In this example, the question is at which thickness of a film with (110) faces the electron affinity of InN (zinc blende) reaches 4.88 eV, within 0.03 eV. To answer it, we run calculations with PBE in GPAW. For this question, the allowed settings are 3.6, 7.1, 10.7 and 14.3 Å. A run at any other setting is not possible.

To begin, a run at 10.7 Å yields 4.80 eV.

Too low so far. One run is not enough to tell the direction, so the next calculation is at 14.3 Å, giving 4.88 eV. Since this lies within the tolerance, no further runs are needed.